We determine the share of Se replaced by Te for which the lattice parameter b of InAgSe2 (R-3m) comes to 4.073 Å, within 0.010 Å, by a sequence of calculations with PBEsol in the unnamed plane-wave code. At settings other than 0, 16.7, 50, 83.3 and 100 %, no runs could be done.

The search begins at 83.3 %, where the result is 4.176 Å. Being too high, the result calls for a change of setting whose direction is not yet known. The run at 100 % gives 4.219 Å. A straight line through the last two runs reaches the target at about 43 %. The nearest available setting is 50 %, which gives 4.077 Å. The deviation from the target is now within the tolerance, and the search is concluded.